**Finding a crystal with a chosen effective electron mass among crystals that contain aluminium**

One at a time, candidates from 10 crystals that contain aluminium are calculated with PBEsol in VASP, until one shows an effective electron mass of 0.38 mₑ within 0.01 mₑ. Earlier calculations provide the band gap for all candidates, shown in the table.

| candidate | band gap (eV) |
|---|---|
| Al5SbAs4 (R3m) | 0.50 |
| AlIn2SbP2 (Imm2) | 0.30 |
| Sr3CaAl6O13 (R3m) | 3.47 |
| AlF3 (R-3c) | 7.78 |
| La2TaAlO7 (Cmmm) | 0.63 |
| AlIn5WO12 (P1) | 2.26 |
| YScAl2O6 (P2_1/c) | 3.25 |
| MgZn5Al4N8 (C2) | 1.36 |
| Al2Ga2SbAsP2 (Cm) | 0.50 |
| Al3GaO6 (R3) | 4.78 |

Among crystals that contain aluminium, a larger band gap has mostly gone with a larger effective electron mass in earlier results, and the search uses this as a guide.

For the first candidate, AlIn2SbP2, the result is 0.06 mₑ.

That is too low, so a crystal with a larger band gap comes next: Al3GaO6, whose band gap is 4.78 eV. It gives 0.38 mₑ.

Since the value is within the tolerance, this crystal is the answer, and no further crystals need to be checked.